## Identification of a crystal with a specified minimum direct gap among crystals that contain molybdenum

The aim is to identify, among 10 crystals that contain molybdenum, one with a minimum direct gap of 1.660 eV within 0.040 eV. The candidates are calculated one after the other with GLLB-SC in GPAW. The structures used here had previously been relaxed with rVV10.

For all candidates the mean atomic mass is known in advance. The values are given in the following table.

| candidate | structure | mean atomic mass (u) |
|---|---|---|
| WMoO6 | Pm | 47 |
| Mo4Te7Se | Pm | 113 |
| WMoTe3S | P3m1 | 116 |
| MoTe2 | R3m | 117 |
| Mo2TeS3 | P3m1 | 69 |
| MoTe2 | P6_3/mmc | 117 |
| WMoS4 | P-6m2 | 68 |
| WMoTe4 | P-6m2 | 132 |
| MoSe2 | P6_3/mmc | 85 |
| MoS2 | P6_3/mmc | 53 |

The selection makes use of the observation, from earlier results for crystals that contain molybdenum, that a higher mean atomic mass is mostly accompanied by a smaller minimum direct gap. As the first candidate, Mo2TeS3 is taken. Its minimum direct gap comes out as 0.775 eV. Since the value falls short of the target, a candidate with a lower mean atomic mass is chosen, namely WMoO6 (47 u). The calculation yields 3.754 eV. A straight line through the last two results places the target at a mean atomic mass of about 62 u. Of the candidates left, WMoS4 comes nearest, with 68 u, and it gives 1.663 eV. The result lies within the tolerance of the target, so this is the crystal that was looked for, and the search is concluded after three runs.